# Matching of a target volume per atom within a set of crystals of space group Imm2 that contain phosphorus

A volume per atom of 26.2 Å³, within 0.5 Å³, is sought among 11 crystals of space group Imm2 that contain phosphorus. For this purpose, the candidates are calculated individually with VASP 6.6.1 at the PBEsol level.

The following table gives the known mean atomic mass of each candidate.

| candidate | mean atomic mass (u) |
|---|---|
| GaIn4As3P2 | 81.6 |
| TaNbP2 | 84.0 |
| Al2B3As2P3 | 32.9 |
| Al5As3P2 | 42.2 |
| In5As3P2 | 86.1 |
| Ga5As3P2 | 63.5 |
| Al3Ga2As4P | 55.1 |
| Al3AsP2 | 36.3 |
| AlIn4As4P | 81.7 |
| Ga3In2Sb3P2 | 86.6 |
| Mg4Cr4P4Br3Cl | 44.0 |

Among crystals of space group Imm2 that contain phosphorus, earlier results indicate that the volume per atom is mostly larger where the mean atomic mass is higher. This trend was used in selecting candidates.

Starting with In5As3P2, a value of 27.1 Å³ is obtained.

As the value exceeds the target, a candidate with a lower mean atomic mass is chosen, namely GaIn4As3P2 (81.6 u), which yields 25.9 Å³.

This crystal is thus the one sought, and no further candidates were calculated. In total, two runs were made.